Which of 14 crystals that contain lutetium has a maximum zone-centre phonon frequency without LO shift of 197 cm⁻¹, within 30 cm⁻¹? The candidates were calculated one at a time with MACE-MPA-0 in MACE to answer this.

The following table gathers the bulk modulus of the candidates, taken from earlier calculations.

<table>
<tr><th>candidate</th><th>bulk modulus (GPa)</th></tr>
<tr><td>Lu2Si2O7 (Fd-3m)</td><td>224</td></tr>
<tr><td>LuYO3 (R3c)</td><td>146</td></tr>
<tr><td>LuScO3 (C2/m)</td><td>141</td></tr>
<tr><td>LuSc3O6 (R3)</td><td>164</td></tr>
<tr><td>Lu2BiSb (R-3m)</td><td>58</td></tr>
<tr><td>GdLuO3 (P3m1)</td><td>152</td></tr>
<tr><td>LuNbSi2O8 (I-4m2)</td><td>198</td></tr>
<tr><td>LuMg2 (P6_3/mmc)</td><td>44</td></tr>
<tr><td>LaLu2YO6 (P-3m1)</td><td>139</td></tr>
<tr><td>LuAlGa2O6 (Cm)</td><td>141</td></tr>
<tr><td>La2LuInO6 (R3)</td><td>121</td></tr>
<tr><td>LuHf2NbO8 (Cmm2)</td><td>189</td></tr>
<tr><td>LuB3O6 (C2)</td><td>88</td></tr>
<tr><td>Lu4TiSe4O4 (C2/m)</td><td>80</td></tr>
</table>

Among crystals that contain lutetium, a higher bulk modulus has mostly gone along with a higher maximum zone-centre phonon frequency without LO shift in earlier results, which served as a guide in this search.

1. LuSc3O6 is taken first, and its maximum zone-centre phonon frequency without LO shift comes to 608 cm⁻¹.
2. The value is too high, which points to a crystal with a lower bulk modulus, and LuB3O6, whose bulk modulus is 88 GPa, yields 1430 cm⁻¹.
3. That LuB3O6 moves the result away from the target shows that the bulk modulus is not the only factor at work, and the search carries on. Being too high, the result leads to LuMg2, a candidate with a lower bulk modulus of 44 GPa. Its calculation gives 214 cm⁻¹.

This crystal meets the target within the tolerance and ends the search.